# Which of the crystals that contain yttrium has the wanted minimum direct gap

Calculations with r2SCAN+rVV10 in VASP, done one candidate at a time, were used to find which of 12 crystals that contain yttrium has a minimum direct gap of 1.6 eV, within 0.1 eV. Earlier calculations give the following formation energies for the candidates:

\begin{tabular}{lrr}
\hline
candidate & structure & formation energy (eV/atom) \\
\hline
YAl4GaN6 & P3m1 & -1.4395 \\
Y3Sc2In3N8 & Cm & -1.3408 \\
YMgNO & P4/mmm & -2.4109 \\
LaYO3 & P3m1 & -3.8469 \\
Y3Sc2Ga3N8 & Cm & -1.4151 \\
YGaInN3 & Imm2 & -0.7232 \\
YSc4GaN6 & Cm & -1.8350 \\
LiYSe2 & R-3m & -1.9766 \\
LiYRhSb & F-43m & -0.9294 \\
YGaN2 & P3m1 & -1.0774 \\
Y2Ge2Te5 & P-3m1 & -0.8821 \\
LiYTe2 & R-3m & -1.5420 \\
\hline
\end{tabular}

Among crystals that contain yttrium, a higher formation energy has mostly gone with a smaller minimum direct gap in earlier results, so the search uses that.

Y2Ge2Te5 first: 1.0 eV.

Too low. Moving to a lower formation energy, I ran Y3Sc2In3N8 (formation energy -1.3408 eV/atom) and got 1.6 eV.

This crystal meets the target within the tolerance. Total: two runs.